### Screening crystals that contain phosphorus by estimated Vickers hardness

Among 12 crystals that contain phosphorus, which has an estimated Vickers hardness of 6.3 GPa? We accept a deviation of 0.1 GPa. The estimated Vickers hardness comes from LDA calculations in CP2K 2026.2, one candidate at a time. The formation energy of every candidate is known from earlier calculations. The table lists them.

```
candidate    structure  formation energy (eV/atom)
In4SbAs2P        P-42m                      -0.161
In2AsP           P-4m2                      -0.210
In3AsPN           P3m1                      -0.029
Al3As2P           Imm2                      -0.542
AlIn3SbAsP2         Cm                      -0.221
GaInP2            P3m1                      -0.279
In2SbP           P-4m2                      -0.117
Al3As2P          I-4m2                      -0.539
In3As2P          I-4m2                      -0.207
Ga2AsP             R3m                      -0.369
Ga4Sb2AsP          I-4                      -0.243
Ga2InP3           P3m1                      -0.325
```

In crystals that contain phosphorus, a higher formation energy tends to come with a lower estimated Vickers hardness. Earlier results show this, and it steers the next pick.

1. We start with In3As2P, which gives 4.5 GPa.
2. The value is too low. Next comes Ga2AsP, whose formation energy is lower, at -0.369 eV/atom. It gives 7.7 GPa.
3. Assuming a straight line through the last two results, the target lies at a formation energy of about -0.298 eV/atom. We pick GaInP2, whose formation energy of -0.279 eV/atom is closest, and get 6.3 GPa.

This is the crystal we looked for.